Finding the pressure that gives Mo (bcc) a chosen lattice parameter a

Calculations with PBEsol in the unnamed code determine the pressure that brings the lattice parameter a of Mo (bcc) to 3.096 Å within 0.002 Å. Only the settings 0, 2.5, 5, 7.5 and 10 GPa are available for runs.

At 7.5 GPa the value is 3.103 Å. The value so far is too high. Since pressure usually shortens the lattice parameters, the next setting is 10 GPa, which gives 3.095 Å. That matches 3.096 Å within tolerance, and the search stops here, after two runs.